Which share of P replaced by N brings the lattice parameter a of Ga2AsP (P3m1) to 3.7375 Å, give or take 0.0200 Å? The answer comes from PBE calculations in the unnamed code. At present, the runs are limited to 0, 33.3, 66.7 and 100 %.

A first calculation at 100 % yields 3.6249 Å. A first run at the edge of the range gave a value that was too low. Because settings remain on one side only, 33.3 % is tried next. It gives 3.8509 Å. Following a straight line through the last two points, the target should be reached near 67 %. At 66.7 %, the closest available setting, the result is 3.7397 Å. That is within the tolerance. The setting sought is 66.7 %, with 3.7397 Å, found after three runs.